La2ScTiO6 (P4/mmm): adjusting the pressure to set the volume per atom

Runs with PBE in VASP were used to locate the pressure at which the volume per atom of La2ScTiO6 (P4/mmm) equals 12.55 Å³ to within 0.02 Å³. We can run the calculations at 0, 1.5, 3, 4.5 and 6 GPa and at no other setting.

At 0 GPa, the first calculation gives 12.97 Å³. So far the value is too high. The next setting follows from the fact that pressure lowers the volume per atom, which points to 1.5 GPa. Its result is 12.85 Å³. The last step helped but did not go far enough. At 3 GPa, further in the same direction, the result is 12.74 Å³. The straight line through the two most recent points crosses the target at about 5.6 GPa. Running at 6 GPa, the nearest option, gives 12.54 Å³. The value is acceptably close to 12.55 Å³, so no further runs are needed.

All runs mentioned so far are collected below in the order they were run.

\begin{tabular}{lr}
\hline
pressure (GPa) & volume per atom (Å³) \\
\hline
0 & 12.97 \\
1.5 & 12.85 \\
3 & 12.74 \\
6 & 12.54 \\
\hline
\end{tabular}